Selection of crystals of four elements by effective hole mass

The search seeks, among 14 crystals of four elements, one with an effective hole mass of 0.7 mₑ to within 0.1 mₑ, calculating each candidate in turn with r2SCAN in VASP 6.6.1.

The table lists the band gap of each candidate as obtained in earlier calculations.

| candidate | structure | band gap (eV) |
|---|---|---|
| BeHg2PbTe4 | R3m | 0.34 |
| HfGeSn2O8 | I-4m2 | 1.17 |
| ScAg2SbS4 | P2/m | 0.54 |
| Ca4BiSbO | Cmcm | 1.23 |
| AlGaPN | Pmc2_1 | 0.58 |
| Sc2AlGaS6 | Cm | 0.98 |
| TaCu3Se3S | R3m | 1.82 |
| CdCu2SnS4 | I-42m | 0.31 |
| TaBi2PO8 | P2/c | 4.33 |
| Ga4TeSeS2 | Ama2 | 0.36 |
| CsRbPtCl6 | F-43m | 2.20 |
| YGe3H3O6 | R3m | 2.40 |
| Ga3In3AsP5 | P3m1 | 1.02 |
| ZnGaInTe4 | I-4 | 1.40 |

Earlier results for crystals of four elements show that those with a larger band gap mostly have a larger effective hole mass, which guides the choice of candidates. The first candidate, AlGaPN, gives an effective hole mass of 0.5 mₑ. To raise the result, Ga3In3AsP5, with a larger band gap of 1.02 eV, is calculated next: 0.2 mₑ. Contrary to the rule of thumb, Ga3In3AsP5 departs further from the target, showing that band gap does not decide alone. Since the value is too low, ZnGaInTe4 follows, with its larger band gap of 1.40 eV. The result is 0.2 mₑ. Too low, so the search turns to a larger band gap, choosing TaCu3Se3S (1.82 eV), which gives 0.7 mₑ. This crystal is therefore the one sought, and the search ends.